## Finding the biaxial strain in the (100) plane that gives BiVO4 (I4_1/amd) a chosen minimum direct gap

The question is at which biaxial strain in the (100) plane the minimum direct gap of BiVO4 (I4_1/amd) reaches 2.57 eV. A tolerance of 0.01 eV is allowed. Calculations with PBEsol in VASP answer it. The search is limited to the settings -1.6, -0.8, 0, +0.8 and +1.6 %.

First run: at -0.8 %, the value is 2.47 eV. The value is too low. With one run, the direction is unclear. We add a run at 0 %, with result 2.50 eV. The linear estimate from the last two runs is about +1.87 %. We run the nearest setting, +1.6 %. The result is 2.57 eV. The target of 2.57 eV is met within the tolerance. The search stops here.